We seek, among 14 crystals of three elements, a crystal with a minimum direct gap of 4.735 eV to within 0.200 eV. Each candidate is calculated in turn with PBEsol, using Quantum ESPRESSO. The table below gives the formation energy of every candidate, taken from earlier calculations.

```
candidate     structure  formation energy (eV/atom)
Sr6GaAs5       P6_3/mcm                     -1.0363
MgHgS2             R-3m                     -0.7669
Cs2BrF          Heusler                     -2.1324
GaHO2              Pnma                     -1.6686
TaIrSn     half-Heusler                     -0.5097
HfSnO4         I4_1/amd                     -2.4469
K4SeS              R-3m                     -1.0833
Zn4CdO5              Cm                     -1.3603
Bi2SeO2          I4/mmm                     -1.0070
LiBF4             P-43m                     -2.9193
NbAlO4             P2/c                     -2.8996
NaAgO            I4/mmm                     -0.7935
CdPb4Se5          I-4m2                     -0.3139
AlH2F            P4/mmm                     -1.1710
```

Earlier results for crystals of three elements show that those with a higher formation energy mostly have a smaller minimum direct gap. This guides the choice among the candidates.

For the first candidate, Bi2SeO2, the minimum direct gap is found to be 1.428 eV. Being too low, this points towards a lower formation energy. The candidate Cs2BrF, with a formation energy of -2.1324 eV/atom, gives 4.809 eV. The value lies within the tolerance, so this is the crystal the search was meant to find.